Searching crystals of two elements for a given mean nearest-neighbour distance

Search among 12 crystals of two elements for a mean nearest-neighbour distance of 2.6463 Å, within 0.0400 Å. Each mean nearest-neighbour distance is calculated separately, with PBEsol+D3(BJ) in VASP 6.6.1.

Candidates and their known mean atomic mass:

```
candidate     structure  mean atomic mass (u)
GeO2             P3_121                 34.88
AlSb        zinc blende                 74.37
CO2                Pnma                 14.67
Mg2Ge      antifluorite                 40.41
MgCl2         CdI2 type                 31.74
CdO           rock salt                 64.20
LuS           rock salt                103.52
SnC            wurtzite                 65.36
SnC         zinc blende                 65.36
ZnO           rock salt                 40.69
CdTe           wurtzite                120.00
MgBr2          P6_3/mmc                 61.37
```

The choice rests on earlier results for crystals of two elements. In these, the mean atomic mass and the mean nearest-neighbour distance mostly rise together. GeO2 is calculated first. It gives 1.7495 Å. The value falls short. The choice moves to a higher mean atomic mass: AlSb, at 74.37 u. It gives 2.6445 Å. This is the crystal that was sought.